**Selection of crystals of space group I-4m2 by band gap**

Starting from 11 crystals of space group I-4m2, candidates were calculated one by one with AM05 in ABINIT to find one with a band gap of 0.91 eV, within 0.08 eV. The structures used here had first been relaxed with r2SCAN.

Each candidate's mean atomic mass was known beforehand, as listed here.

```json
[
  {"candidate": "Al3AsP2", "mean atomic mass (u)": 36.30},
  {"candidate": "SiSn", "mean atomic mass (u)": 73.40},
  {"candidate": "Zn2BeSeS2", "mean atomic mass (u)": 47.14},
  {"candidate": "In5SbAs4", "mean atomic mass (u)": 99.55},
  {"candidate": "SiGe", "mean atomic mass (u)": 50.36},
  {"candidate": "In5As4P", "mean atomic mass (u)": 90.48},
  {"candidate": "MgZn2SeS2", "mean atomic mass (u)": 49.69},
  {"candidate": "Ga3AsP2", "mean atomic mass (u)": 57.67},
  {"candidate": "In3AsP2", "mean atomic mass (u)": 80.22},
  {"candidate": "InSnO4", "mean atomic mass (u)": 49.59},
  {"candidate": "Al2Ga3As5", "mean atomic mass (u)": 63.77}
]
```

Earlier results for crystals of space group I-4m2 showed that those with a higher mean atomic mass mostly had a smaller band gap. This guided the choice of candidates.

In3AsP2 was taken as the first candidate. Its band gap was 0.22 eV.

This was too low, so a crystal with a lower mean atomic mass came next: Al2Ga3As5, with a mean atomic mass of 63.77 u. It gave 0.96 eV.

This was the crystal that had been looked for, and the search ended after two runs.